To identify which of 8 crystals of space group I4/mmm reaches a mean nearest-neighbour distance of 2.1014 Å within 0.0200 Å, the mean nearest-neighbour distance is calculated candidate by candidate with PET-OMat-S as implemented in UPET 0.3.1. The mean atomic mass is already known for each candidate and is listed in the following table.

| candidate | mean atomic mass (u) |
|---|---|
| Hf2WC3 | 96 |
| K2NiO2 | 34 |
| Sr2TiO4 | 41 |
| CuAg2 | 93 |
| TaNi2 | 99 |
| BaAg2Ge2 | 100 |
| CoCu3 | 62 |
| Ti6TaCu4Mo | 68 |

Among crystals of space group I4/mmm, a higher mean atomic mass has been found in earlier results to go mostly with a larger mean nearest-neighbour distance, and the selection was guided accordingly.

The first crystal examined is Sr2TiO4, and its mean nearest-neighbour distance is 2.1259 Å. This result is too high, so a crystal with a lower mean atomic mass is taken next: K2NiO2, with a mean atomic mass of 34 u. It gives 2.1120 Å. This crystal meets the target within the tolerance and is thus the one being looked for.